**Finding the isotropic strain at which InP (zinc blende) attains a chosen band gap**

Using r2SCAN in the unnamed code, I searched for the isotropic strain at which the calculated band gap of InP (zinc blende) equals 1.55 eV to within 0.06 eV. Calculations can be carried out only at the following settings: -4.11, -2.32, 0 and +0.67 %.

The first run, at 0 %, gave 1.03 eV. The result is too low, but one point cannot show the direction of change, so I added a run at +0.67 %. This gave 0.91 eV. The last two runs, joined by a straight line, point to about -2.90 %. At -2.32 %, the closest available setting, I obtained 1.44 eV. The result approached the target but did not reach it. Going on to -4.11 % gave 1.75 eV. For the adjacent settings -4.11 % and -2.32 %, the results enclose 1.55 eV but remain outside the tolerance. I found the closest agreement for -2.32 %, with 1.44 eV. Linear interpolation between -4.11 % and -2.32 % suggests that the target corresponds to about -2.96 %.